**Searching crystals with the zinc-blende structure for a wanted band gap**

We search 13 crystals with the zinc-blende structure for one whose band gap equals 2.1 eV within 0.2 eV. Each candidate in turn gets a calculation with LAK in VASP. Earlier calculations provide the following values of the mean nearest-neighbour distance for the candidates.

```
candidate  mean nearest-neighbour distance (Å)
BAs                                     2.0913
BeS                                     2.1185
GaSb                                    2.7101
GeSn                                    2.7088
TaGe                                    2.5593
BeSe                                    2.2520
BP                                      1.9722
GeC                                     1.9951
PdSb                                    2.6498
AlAs                                    2.4822
AlP                                     2.3805
SiC                                     1.8908
BN                                      1.5705
```

Earlier results for crystals with the zinc-blende structure show that those with a larger mean nearest-neighbour distance mostly have a smaller band gap, and this guides the choice of the next candidate.

1. Starting with GaSb, we find a band gap of 0.2 eV.
2. Since the value is too low, we choose AlP, with a smaller mean nearest-neighbour distance of 2.3805 Å. The calculation gives 2.4 eV.
3. A linear estimate gives a mean nearest-neighbour distance of about 2.4254 Å. AlAs comes nearest among the remaining candidates, with 2.4822 Å, and its result is 2.2 eV.

The crystal thus fulfils the condition, and the search ends after three runs.